Finding the strain along [100] under uniaxial stress that gives SrCaTi2O6 (Pmm2) the minimum direct gap we want

Which strain along [100] under uniaxial stress gives SrCaTi2O6 (Pmm2) a minimum direct gap of 2.558 eV, to within 0.008 eV? We find out by calculating with PBE+U in SIESTA 5.4.2. We take the crystal structures as relaxed beforehand with PBE, and compute everything here on top of them. The runs are limited to 0, +0.75, +1.5 and +2.25 %, and nothing in between.

Our first try is at 0 %, and it comes out at 2.724 eV. Starting at an end of the range, we get a value that is too high. That leaves one direction to search in. +0.75 % comes next and gives 2.663 eV. Fitting a straight line to the last two results, we land at roughly +2.04 %. The closest setting is +2.25 %, and there we get 2.563 eV. We now hit 2.558 eV within the tolerance, which finishes the search after three runs.